Which of these 13 crystals that contain magnesium has a minimum direct gap of 1.0 eV, within 0.1 eV? The minimum direct gap is calculated with LDA in SIESTA 5.4.2, one candidate at a time. Earlier calculations have already provided the volume per atom for all candidates. They are:

| candidate | structure | volume per atom (Å³) |
|---|---|---|
| MgIn2Se4 | spinel | 25.459 |
| Cs2MgAsI | Ima2 | 39.620 |
| MgTiO3 | R-3 | 9.978 |
| MgZnSn4O10 | Amm2 | 13.053 |
| Ca2MgSe3 | P-3m1 | 22.868 |
| MgHfN2 | R-3m | 10.888 |
| MgAl2Se4 | R-3m | 23.388 |
| MgS | wurtzite | 22.368 |
| MgZnO2 | P3m1 | 11.510 |
| MgIn4CdSe8 | F-43m | 25.706 |
| Mg2PbTe2Se | Imm2 | 34.503 |
| CaMgAsI | Pmm2 | 34.693 |
| MgZn3Cd4O8 | Pm | 13.277 |

Among crystals that contain magnesium, a larger volume per atom has mostly gone with a smaller minimum direct gap in earlier results, and the search uses that as a guide.

First up is MgS. Its minimum direct gap comes out at 3.3 eV. Too high. We move to a larger volume per atom and try Cs2MgAsI (39.620 Å³), which gives 1.0 eV. So this is the crystal we were looking for.